Here the question is which of 11 crystals that contain indium reaches a shear modulus of 129 GPa within 4 GPa, answered by calculating one candidate at a time with PET-OMAD-S in UPET.

From earlier calculations, the mean nearest-neighbour distance is already known for every candidate. These values are collected below.

| candidate | structure | mean nearest-neighbour distance (Å) |
|---|---|---|
| SrIn2 | P6/mmm | 3.109 |
| AlIn2Sb3 | Imm2 | 2.717 |
| Ga3In5Sb5P3 | Pm | 2.560 |
| AlIn3As4 | P-4m2 | 2.574 |
| Y2Sc6AlInN10 | P1 | 2.177 |
| Al7InSb2As2P4 | Cm | 2.426 |
| GaInSbP | Pmm2 | 2.513 |
| Ga2In2SbAs3 | Cm | 2.532 |
| LiIn3 | Cu3Au type | 3.163 |
| Sc2AlInN4 | P4/mmm | 2.103 |
| Ga4InN5 | R3m | 1.958 |

Earlier results for crystals that contain indium show that those with a larger mean nearest-neighbour distance mostly have a lower shear modulus. This trend guided the choice of candidates. The first candidate is Ga2In2SbAs3, with a calculated shear modulus of 26 GPa. Since the value is below the target, the next choice is Sc2AlInN4, whose mean nearest-neighbour distance is smaller at 2.103 Å. The result is 130 GPa. This matches 129 GPa within the tolerance, and the search ends with this crystal.